Which biaxial strain in the (110) plane gives IrRuO4 (P-42_1m) a strain normal to the plane of -2.006 %, within 0.200 %, is determined here by calculations with MACE-MPA-0 in MACE. Runs could be performed at -3, -1.5, +1.5 and +3 % and at no other settings.

A first calculation at -1.5 % gives 1.166 %.

The value so far was too high. Since a crystal that is stretched in a plane usually gets thinner across it, the next run moved to +3 %, which gave -1.945 %.

That result is within the tolerance, and no further runs were needed.